**Screening films with (11-20) faces for a target ionisation energy**

We want to find, among 8 films with (11-20) faces, one whose ionisation energy is 3.8 eV to within 0.1 eV. Each candidate is calculated in turn with AM05 in SIESTA. Structure relaxation was done separately with PBEsol before the calculations shown here.

The table below collects the band gap for every candidate, taken from earlier calculations.

| candidate | crystal structure | film | band gap (eV) |
|---|---|---|---|
| CdSnO3(11-20) | R-3 | 5.5 Å | 1.414 |
| Zn5Te2Se2S(11-20) | R3m | 6.1 Å | 2.062 |
| In2AsN(11-20) | P3m1 | 3.9 Å | 1.567 |
| Li2TaNbO6(11-20) | R-3 | 5.2 Å | 3.292 |
| AlWN2(11-20) | P3m1 | 5.9 Å | 0.339 |
| SiGeSn2(11-20) | R3m | 6.4 Å, H-capped | 1.194 |
| Cd2Hg2Te3Se(11-20) | P3m1 | 6.8 Å | 1.650 |
| GeSn4Te4Se(11-20) | R3m | 6.5 Å | 0.381 |

For films with (11-20) faces, earlier results suggest that the band gap and the ionisation energy mostly rise together, so those with a larger band gap tend to have a higher ionisation energy. This guides the choice. For GeSn4Te4Se(11-20), the first candidate, the calculation yields 4.4 eV. Because the result is too high, we choose AlWN2(11-20) next, whose band gap of 0.339 eV is smaller. Its value is 3.7 eV. This is the crystal we were looking for, so the search ends here, after two runs.